To find which of 10 crystals that contain strontium came to a density of states near the Fermi level of 0.529 states/eV per atom, within 0.020 states/eV per atom, candidates were calculated singly in VASP with rSCAN. Structural relaxation had been done beforehand with PBEsol. Below, the already known mean atomic mass is listed for every candidate.

| candidate | structure | mean atomic mass (u) |
|---|---|---|
| Sr2FeRuO6 | P4/mmm | 42.8 |
| Sr2ZrRuO6 | P4/mmm | 46.4 |
| KSrFe4As4 | C2/m | 65.0 |
| SrTi2PbS6 | P4/mmm | 58.3 |
| SrMn2PbO6 | Fm-3m | 50.1 |
| Sr2MoO4 | I4/mmm | 47.9 |
| Sr2HfNbO6 | P4/mmm | 54.3 |
| SrPtRu | Imma | 127.9 |
| SrVO3 | cubic perovskite | 37.3 |
| Sr2CeWS6 | P4/mmm | 69.2 |

Earlier results for crystals that contain strontium showed that those with a higher mean atomic mass mostly had a higher density of states near the Fermi level, and this guided the choice of candidates.

First, Sr2ZrRuO6 was taken, giving a density of states near the Fermi level of 0.200 states/eV per atom. The result was too low, so a crystal with a higher mean atomic mass was taken next: Sr2CeWS6, whose mean atomic mass is 69.2 u. It gave 0.461 states/eV per atom. The value lay below the target, so SrPtRu, with a higher mean atomic mass (127.9 u), followed. It gave 0.640 states/eV per atom. After three runs, the search ended without a match. The results so far and the rule that guided the search placed the mean atomic mass of the wanted crystal between 69.2 u and 127.9 u, but none of the untried candidates fell in that range. The closest result was that of Sr2CeWS6, at 0.461 states/eV per atom.